**Which of the crystals of space group P-3m1 that contain nitrogen has the density we want**

Let's search 9 crystals of space group P-3m1 that contain nitrogen for one whose density comes to 5.158 g/cm³, within 0.400 g/cm³, calculating one candidate at a time with PBE in VASP 6.6.1.

What we have to start with is the mean atomic mass of each one:

| candidate | mean atomic mass (u) |
|---|---|
| ScGa2N3 | 37.7 |
| Hf36N | 174.0 |
| Ga2InN3 | 49.4 |
| Zn2SiN | 43.2 |
| TaW2N4 | 86.4 |
| Li3Si2N | 15.2 |
| HoMoN2 | 72.2 |
| ScAl2N3 | 23.5 |
| ScAl3N3 | 24.0 |

Because earlier results for crystals of space group P-3m1 that contain nitrogen show a higher mean atomic mass mostly paired with a higher density, the mean atomic mass guides which candidate to try. Starting with ScAl3N3, we get a density of 2.026 g/cm³. This undershoots. The search turns to HoMoN2, whose mean atomic mass is higher at 72.2 u. The result is 9.961 g/cm³. If the change between the last two results were linear, the target would sit at a mean atomic mass of about 43.0 u. Among those left, Zn2SiN is closest at 43.2 u. It gives 5.347 g/cm³. This is the crystal that meets 5.158 g/cm³, and we stop.